Elastic constant C11 among crystals of space group I-4m2 that contain gallium

Which of 10 crystals of space group I-4m2 that contain gallium has an elastic constant C11 of 71.92 GPa, within 7.00 GPa? The elastic constant C11 is calculated with PET-OMAD-S in UPET 0.3.1, one candidate at a time. For each candidate, the formation energy is known from earlier calculations:

```
candidate,formation energy (eV/atom)
AlGa2As3,-0.3483
Ga3BiN2,-0.1580
GaIn2P3,-0.2503
GaIn4As4N,-0.0833
BaMgGa3,-0.3956
YScAl2Ga4N8,-0.9785
Al3Ga2In2Sb7,-0.0990
GaB2P3,-0.2587
GaIn2Sb3,-0.0799
YGa2N3,-0.7990
```

Earlier results show a trend for crystals of space group I-4m2 that contain gallium. Those whose formation energy is higher mostly have a lower elastic constant C11, and this guides the selection.

1. For GaB2P3, the first candidate, the elastic constant C11 comes out at 240.52 GPa.
2. To bring the value down, GaIn2Sb3 is chosen for its higher formation energy of -0.0799 eV/atom. It yields 77.56 GPa.

This crystal fits the requirement within the tolerance, which completes the search after two runs.